Target: a work function of 4.71 eV, within 0.06 eV, among 11 films with (110) faces that contain zinc. Candidates are computed one by one using PBEsol in VASP. Each candidate's mean nearest-neighbour distance, from earlier calculations:

```
candidate       crystal structure                    film  mean nearest-neighbour distance (Å)
ZnO(110)                rock salt                  10.6 Å                                 2.07
Mg2ZnHgO4(110)                  –  8 Å, Hg at the surface                                 2.09
TiZnPd2(110)               P4/mmm                   9.1 Å                                 2.60
Zn2AgAu(110)              Heusler                   8.8 Å                                 2.66
Hf2ZnRe(110)              Heusler                   6.9 Å                                 2.75
LiZn2HgP2(110)                  –  8 Å, Hg at the surface                                 2.47
ZnGaNi2(110)               P4/mmm                   4.0 Å                                 2.47
LiZn(110)               CsCl type                   8.6 Å                                 2.61
Zn2NiO3(110)                    –  9 Å, Ni at the surface                                 2.01
YZnPt(110)                   I4mm                   9.9 Å                                 2.71
MnZn(110)               CsCl type                   8.3 Å                                 2.56
```

For films with (110) faces that contain zinc, earlier results mostly pair a larger mean nearest-neighbour distance with a smaller work function, and this guides the search.

1. We start with TiZnPd2(110), which gives 4.43 eV.
2. Too low. Next is LiZn2HgP2(110), with the smaller mean nearest-neighbour distance of 2.47 Å, giving 4.95 eV.
3. The last two results, joined by a straight line, suggest a mean nearest-neighbour distance of roughly 2.53 Å. The remaining candidate nearest to it, MnZn(110) at 2.56 Å, yields 4.75 eV.

The target, 4.71 eV, is met within tolerance, so the search ends with this crystal after three runs.